### Crystals of three elements: screening by bulk modulus

Among 13 crystals of three elements, the one with a bulk modulus of 45 GPa, within 3 GPa, is sought. Candidates are calculated one after another with PBE+D3, using VASP 6.6.1. The mean nearest-neighbour distance of each candidate, known from earlier calculations, is listed in the following table.

```
candidate                   mean nearest-neighbour distance (Å)
CsCuCl3 (cubic perovskite)                                 2.69
LaHS (P4/nmm)                                              2.63
ZnSiN2 (R-3m)                                              1.99
Cd2TeS (P-4m2)                                             2.64
GaInSb2 (P-4m2)                                            2.73
Al3SbAs2 (I-4m2)                                           2.52
Zn2TeS (P-4m2)                                             2.44
LiAsSe2 (C2/m)                                             2.50
CsHgCl3 (cubic perovskite)                                 2.91
CsCaCl3 (cubic perovskite)                                 2.94
SiGeSn2 (P-4m2)                                            2.64
Cs3RbH4 (Pm-3m)                                            3.14
CsRb3H4 (Pm-3m)                                            3.05
```

The choice was guided by a trend found in earlier results for crystals of three elements: where the mean nearest-neighbour distance is larger, the bulk modulus is mostly lower.

The first calculation, for CsRb3H4, yields a bulk modulus of 10 GPa. Since the result is too low, CsHgCl3 is chosen next for its smaller mean nearest-neighbour distance of 2.91 Å. Its calculated value is 33 GPa. This result is too low, so a crystal with a smaller mean nearest-neighbour distance is taken next: GaInSb2, with 2.73 Å. It gives 45 GPa. As the result lies within the tolerance, the search ended with this crystal.